### Searching among crystals that contain gallium for a target minimum direct gap

We search 14 crystals that contain gallium for one with a minimum direct gap of 4.11 eV to within 0.10 eV. Candidates are calculated one after another using PBE in CP2K. Prior to these calculations, the structures were relaxed with PBEsol.

The table below lists the known mean atomic mass of every candidate.

| candidate | structure | mean atomic mass (u) |
|---|---|---|
| Al4GaSb5 | Imm2 | 79 |
| Ba3NbGa3Si2O14 | P321 | 43 |
| YSc2GaN4 | C2/m | 38 |
| LaYGa2O6 | R32 | 46 |
| Al2GaSb3 | P3m1 | 81 |
| Ba3TaGa3Si2O14 | P321 | 47 |
| AlGaO3 | R32 | 29 |
| AlGa3O6 | R3 | 33 |
| GaP | zinc blende | 50 |
| BaGa2O4 | Cc | 49 |
| Ga3AlN4 | P3m1 | 37 |
| Al2Ga3Sb5 | R3m | 87 |
| Al2Ga4AsP5 | Cm | 47 |
| AlGa4As5 | R3m | 68 |

Earlier results for crystals that contain gallium show that those with a higher mean atomic mass mostly have a smaller minimum direct gap. This tendency guides the choice among the candidates. The search begins with Al4GaSb5. Its minimum direct gap is 1.14 eV. Since the result is too low, the next candidate should have a lower mean atomic mass. We choose YSc2GaN4, with 38 u, and obtain 1.16 eV. The value falls short of the target, so we turn to a lower mean atomic mass and calculate AlGaO3 (29 u), which yields 4.20 eV. The search thus ends with this crystal, which meets the target within the tolerance.